## Locating the strain along [0001] under uniaxial stress at which Mg4SiSnO8 (P3m1) reached the desired effective hole mass

Calculations with LDA in SIESTA were made to find at which strain along [0001] under uniaxial stress the effective hole mass of Mg4SiSnO8 (P3m1) would come to 3.44 mₑ, with a tolerance of 0.02 mₑ. Only the settings 0, +0.5, +1 and +1.5 % were open to calculation.

The search began at 0 %, where the value came out at 3.32 mₑ. A value that was too low came from the first run, which had used the outermost setting. This left settings on a single side, and the run with +0.5 % that came next gave 3.44 mₑ. It fell within the tolerance, so the search stopped at this point.